Calculations with PBEsol in VASP are used to search 10 films that contain silicon for one whose surface energy comes to 1.0 J/m², allowing a deviation of 0.1 J/m², with one candidate calculated at a time.

Earlier calculations have already provided the mean nearest-neighbour distance for every candidate, and these values are collected below.

| candidate | crystal structure | film | mean nearest-neighbour distance (Å) |
|---|---|---|---|
| PtSi(100) | Pnma | 8.4 Å | 2.3855 |
| HfPtSi2(010) | Pmc2_1 | 6.8 Å | 2.5016 |
| BeSiAs2(110) | I-42d | 3.8 Å | 2.2317 |
| SiC(100) | Ama2 | 8.6 Å | 1.7249 |
| Ni4SiGe(100) | Pmn2_1 | 7.5 Å | 2.3378 |
| SiC2(11-20) | P-3m1 | 4.4 Å | 1.5698 |
| SiGeO4(001) | P2_1 | 14.1 Å | 1.6465 |
| CoNiSi(100) | Pnma | 9.8 Å | 2.2769 |
| CoSi(001) | P2_13 | 4.4 Å | 2.2688 |
| HfSiO4(100) | P4/nbm | 7.5 Å | 1.7421 |

The choice of candidates is guided by earlier results for films that contain silicon, in which the surface energy is mostly higher where the mean nearest-neighbour distance is larger.

The search begins with Ni4SiGe(100), whose surface energy comes out as 2.0 J/m². Since this is too high, a crystal with a smaller mean nearest-neighbour distance is taken next: HfSiO4(100), with a mean nearest-neighbour distance of 1.7421 Å, which gives 1.0 J/m². This crystal thus meets the target of 1.0 J/m², which concludes the search.